### Finding a crystal with a given minimum direct gap among crystals that contain boron

We now ask which of 10 crystals that contain boron has a minimum direct gap of 2.41 eV, within 0.10 eV, calculating the minimum direct gap for one candidate at a time with PBEsol in VASP.

The table below gives the mean nearest-neighbour distance of every candidate, taken from earlier calculations.

```
candidate         mean nearest-neighbour distance (Å)
AlB5N6 (R3)                                     1.590
ScAlB2N4 (Pm)                                   1.653
AlGaBN3 (P3m1)                                  1.733
Ca2VBO6 (R3)                                    1.693
Ga3B2N5 (I-4m2)                                 1.755
B2PN (P-4m2)                                    1.728
Al2In3BN6 (P31m)                                1.817
AlGaB2P4 (P-42m)                                2.106
BP (R-3m)                                       1.860
VCd2BO6 (R3)                                    1.682
```

Among crystals that contain boron, a larger mean nearest-neighbour distance has mostly gone together with a smaller minimum direct gap in earlier results. We use this trend to decide which candidate to try next.

We start with AlB5N6, whose minimum direct gap comes out as 5.42 eV. This is too high, so a crystal with a larger mean nearest-neighbour distance is chosen next: BP, with a mean nearest-neighbour distance of 1.860 Å. It gives 2.35 eV. This crystal thus meets the target of 2.41 eV within the tolerance, and the search is complete after two runs.